At which share of Ge replaced by Sn does the lattice parameter c of La2Zn6Ge3 (P-62m) come to 4.09 Å, within 0.01 Å? Calculations with PBEsol in VASP answer the question. For this question, the data set offers runs at 0, 33.3, 66.7 and 100 % and nowhere else.

A first run at 33.3 % returns 4.16 Å.

The value lies above the target. A single run cannot tell the direction, so we try 0 % next and obtain 4.09 Å. With this result inside the tolerance, the search is complete.